Share of Sb replaced by As needed for a chosen shear modulus in BSb (zinc blende)

For BSb (zinc blende), we look for the share of Sb replaced by As that brings the shear modulus to 88 GPa, to within 2 GPa, using AM05 calculations in VASP 6.6.1. Runs can be done only at 0, 25, 50, 75 and 100 %, and at no other settings.

Run one is at 25 % and comes out at 94 GPa.

The value is too high so far. One run is not enough to tell which direction helps, so we try 50 % next, which gives 102 GPa.

The last two runs, joined by a straight line, suggest about 6 %. At 0 %, the nearest setting on offer, the result is 87 GPa.

This result is within tolerance, and the search is done.